This search looked for a crystal among 14 films that contain phosphorus with an electron affinity of 3.99 eV, within 0.04 eV. The electron affinity was computed one candidate at a time, with PBE in Quantum ESPRESSO.

The following table gives the band gap of the candidates, which had been calculated earlier.

| candidate | crystal structure | film | band gap (eV) |
|---|---|---|---|
| Ga2In3AsP4(11-20) | R3m | 4.1 Å | 1.79 |
| Al2Ga4Sb4AsP(010) | – | 9 Å, P at the surface | 0.65 |
| Al2Ga2PN3(11-20) | P3m1 | 5.0 Å | 1.18 |
| Mg2Sn2As3P(11-20) | – | 9 Å, P at the surface | 0.62 |
| Al5Ga5As6P4(11-20) | – | 10 Å, P at the surface | 0.86 |
| Al3GaAs3P(010) | Cm | 8.0 Å | 1.18 |
| AlGa2As2P(11-20) | P3m1 | 4.0 Å | 1.82 |
| Ga2In3As2P3(100) | Imm2 | 4.1 Å | 1.22 |
| AlGa2In3As3P3(10-10) | P31m | 6.2 Å | 0.91 |
| Ga2PN(11-20) | – | 8 Å, N at the surface | 0.85 |
| Al6Sb2AsP3(100) | C2 | 12.3 Å | 0.91 |
| Ga2In2AsPN2(11-20) | – | 8 Å, P at the surface | 0.58 |
| In2PN(110) | – | 8 Å, N at the surface | 0.21 |
| K4BeAsP(11-20) | R3m | 8.5 Å | 0.22 |

Earlier results showed a trend for films that contain phosphorus: those with a larger band gap mostly had a smaller electron affinity. This guided which candidate was tried. The first candidate was Al6Sb2AsP3(100), with a calculated electron affinity of 4.31 eV. This was too high, so a crystal with a larger band gap was chosen next: Al2Ga2PN3(11-20), whose band gap was 1.18 eV. It gave 4.00 eV. This matched the target of 3.99 eV, and the search was stopped.